## Looking among crystals of space group P4_2/mnm for a set minimum direct gap

The search covers 12 crystals of space group P4_2/mnm, looking for a minimum direct gap of 1.343 eV give or take 0.200 eV. Each candidate is calculated in turn, with HSE06@PBE in GPAW. Before these calculations, each structure was relaxed using r2SCAN.

Each candidate's mean atomic mass is known beforehand. The values are as follows.

| candidate | mean atomic mass (u) |
|---|---|
| K2Zn6O7 | 38.83 |
| In3Ru | 111.38 |
| ZnO | 40.69 |
| CdO | 64.20 |
| Ga3Ru | 77.56 |
| BeSe | 43.99 |
| BeO | 12.51 |
| HfO2 | 70.16 |
| MgO | 20.15 |
| ZnS | 48.72 |
| ZrO2 | 41.07 |
| Tl3Ru | 178.55 |

Earlier results for crystals of space group P4_2/mnm show that those with a higher mean atomic mass mostly have a smaller minimum direct gap. This guides the choice here, though the rule is drawn from crystals of space group P4_2/mnm only.

First candidate: Tl3Ru. It gives 0.720 eV. The result falls short. Choosing a lower mean atomic mass leads to In3Ru (111.38 u), which gives 1.117 eV. On a linear estimate the target needs a mean atomic mass of about 73.14 u. Among the remaining candidates, HfO2 is closest at 70.16 u. Its result is 5.823 eV. Too high. The next candidate should have a higher mean atomic mass, so Ga3Ru (77.56 u) is tried. It gives 1.248 eV. The crystal matches the target of 1.343 eV, so no further crystals need checking.